Searching crystals that contain cadmium for a target band gap

Using LDA (VWN) in FLEUR, the band gap is calculated candidate by candidate until one of the 13 crystals that contain cadmium comes within 0.08 eV of 2.02 eV. The geometries come from an earlier relaxation with PBEsol. The following table lists the known mean atomic mass of each candidate.

```
candidate           mean atomic mass (u)
MgCd2SeS2 (Imm2)                      65
MgCdAg2 (Heusler)                     88
CaCd2As2 (P-3m1)                      83
MgZn2Cd3S6 (P3m1)                     57
ZnGa4CdO8 (F-43m)                     42
ZnCd2SeS2 (Imm2)                      72
BaCdCuPd (F-43m)                     105
CdSnPbSe3 (Cm)                       113
CdCoO2 (R-3m)                         51
CdPb2Te2S (P-3m1)                    136
TaCd3 (Cu3Au type)                   130
ZnCd2F6 (P-3m1)                       45
CdPtS2 (P4/mmm)                       93
```

The choice of candidates follows a pattern seen in earlier results for crystals that contain cadmium: a higher mean atomic mass mostly comes with a smaller band gap. A first calculation for BaCdCuPd yields a band gap of 0.00 eV. The result falls short of the target. Moving to a lower mean atomic mass, the next candidate is ZnGa4CdO8 (42 u), which gives 1.99 eV. That makes it the crystal sought, and the search stops after two runs.